The task is to find the share of Ti replaced by C at which TiO2 (P6_222) has a lattice parameter c of 5.4258 Å, to within 0.0800 Å. The calculations use PBEsol in GPAW. Only the following settings are available for runs: 0, 33.3, 66.7 and 100 %.

We begin at 33.3 % and obtain 5.7401 Å.
This is too high, and one run cannot tell us which way to go. A second run at 100 % gives 4.6353 Å.
A straight line through the last two runs reaches the target at about 52 %. The nearest available setting is 66.7 %, which gives 5.3744 Å.
This result is close enough to the target of 5.4258 Å, and we stop here after three runs.